Among 10 crystals that contain silver, one with a band gap within 0.1 eV of 3.2 eV is sought. Calculations with HSE06 in the unnamed plane-wave code are run for one candidate at a time. The geometries come from an earlier relaxation with r2SCAN. The mean atomic mass is already known for every candidate and is listed below.

| candidate | structure | mean atomic mass (u) |
|---|---|---|
| AgPd | P4/nmm | 107.1 |
| CdCuAgSnSe4 | I-4 | 89.8 |
| CuAgHgSnSe4 | I-4 | 100.8 |
| AlAgS2 | I-42d | 49.7 |
| AlAgS2 | P3m1 | 49.7 |
| Ga2InAg3S6 | C2/m | 64.2 |
| Ag3Au2 | R-3m | 143.5 |
| MgAg3 | P6_3/mmc | 87.0 |
| Al3Cu2Ag | P4/mmm | 52.7 |
| Zn2CuAg | P4/mmm | 75.5 |

Within crystals that contain silver, earlier results point to a smaller band gap for those with a higher mean atomic mass, in most cases. This serves as a guide in the search.

The first candidate is Al3Cu2Ag, and its band gap comes out as 0.0 eV. With the result too low, AlAgS2 (I-42d) follows, having a lower mean atomic mass of 49.7 u. It gives 3.2 eV. Here the search is complete. This is the crystal that matches 3.2 eV.